We now ask at which share of V replaced by Mo the lattice parameter c of V2C (CdI2 type) reaches 4.489 Å, to within 0.007 Å, and we answer this with calculations using OFR2 in VASP. The calculations, however, can be carried out only at 0, 25, 50, 87.5 and 100 %, so any answer has to come from among these settings.

At 50 %, the first calculation gives a value of 4.548 Å. We are above the target and need a second point to see which way to go. At 0 % the calculation gives 4.490 Å. This meets the target of 4.489 Å within the tolerance, which brings the search to an end.